Using CP2K with PBE, we calculate the minimum direct gap of 10 crystals of space group Fmm2 one at a time, until one reaches 4.0 eV within 0.1 eV. The crystal structures used here had been relaxed beforehand with PBEsol. We already know the mean atomic mass of each crystal, and the table gives these values.

| candidate | mean atomic mass (u) |
|---|---|
| Si3SnO8 | 28 |
| Hf3SnO8 | 65 |
| Zr2HfSnSe2O6 | 61 |
| CsRbPt3S4 | 104 |
| Zr2HfSnS2O6 | 53 |
| Si3GeO8 | 24 |
| Si3Sn | 51 |
| TiSi3O8 | 22 |
| HfSi3O8 | 33 |
| Cs2Pt3Se2S2 | 119 |

The choice is guided by what earlier results show for crystals of space group Fmm2. Within this group, a higher mean atomic mass mostly comes with a smaller minimum direct gap. We begin with Cs2Pt3Se2S2, which gives 1.5 eV. The result is below the target. We therefore choose a candidate with a lower mean atomic mass, namely Hf3SnO8 at 65 u, and obtain 4.0 eV. With this, the target of 4.0 eV is met, and the search among the crystals ends.